Looking through crystals of three elements for a given refractive index

Here we search among 14 crystals of three elements for one with a refractive index of 2.12, within 0.09. Each candidate is calculated in turn with PBEsol in VASP. For each candidate, the minimum direct gap is available from previous calculations and is listed below.

\begin{tabular}{lrr}
\hline
candidate & structure & minimum direct gap (eV) \\
\hline
Li3NbO8 & I-42m & 2.44 \\
NaNbO3 & R3m & 3.23 \\
Mg2SnF6 & P-62m & 4.08 \\
ZrSiO4 & F-43m & 5.02 \\
SrHfO3 & R3m & 4.01 \\
HfSi3O8 & C222 & 4.80 \\
BaBrF & P4/nmm & 4.69 \\
LiYTe2 & R-3m & 1.96 \\
Mg2GeO4 & spinel & 3.23 \\
RbBiSe2 & R-3m & 1.43 \\
KYO2 & R-3m & 4.21 \\
Ca2CdO3 & P-3m1 & 2.68 \\
TaIrSn & half-Heusler & 1.55 \\
HfPtSi & half-Heusler & 2.14 \\
\hline
\end{tabular}

Previous results for crystals of three elements point to a simple trend, in which those with a larger minimum direct gap mostly have a lower refractive index. The choice of candidates follows this trend.

We start with LiYTe2, which gives 3.02. To bring the result down, we choose NaNbO3, whose minimum direct gap is larger at 3.23 eV. The calculation gives 2.31. Too high, so we move to a larger minimum direct gap and try SrHfO3 (4.01 eV). Its result is 2.10. Its value matches the target of 2.12 within the tolerance, so this is the crystal the search was meant to find.